**Tuning the change in volume per atom of ZrTiO4 (I4_1md) through the pressure**

The aim of this part of the work was to locate the pressure for which the change in volume per atom of ZrTiO4 (I4_1md) equals −3.5 % within a tolerance of 0.2 %. The calculations were carried out with rigid-ion Morse in LAMMPS. Since runs are possible only at 3, 6, 9 and 12 GPa, the answer is restricted to these values.

An initial calculation at 12 GPa yields −4.4 %. The opening run used an extreme setting and fell short of the target. This left settings on only one side to test, so 9 GPa was tried next and yielded −3.4 %. This value lies within the tolerance, so the search was complete after two runs. If one interpolates between the runs, the target of exactly −3.5 % is reached near 9.30 GPa.